Which strain along [0001] under uniaxial stress brings the volume per atom of Al2AsP (R3m) to 21.25 Å³, within 0.03 Å³? The answer is sought with GFN1-xTB in tblite 0.8.0. Calculations are available only at the following settings: -1.5, 0, +1.5 and +3 %.

The first run, at +1.5 %, gives 21.63 Å³. So far the result is too high. It is known that stretching a crystal usually gives it more volume. The search therefore continues with 0 % and obtains 21.45 Å³. The last two runs, joined by a straight line, point to about -1.7 %. The run at -1.5 %, the nearest setting, gives 21.27 Å³. The search is complete, since the result now meets the target of 21.25 Å³ within the tolerance. It used three runs.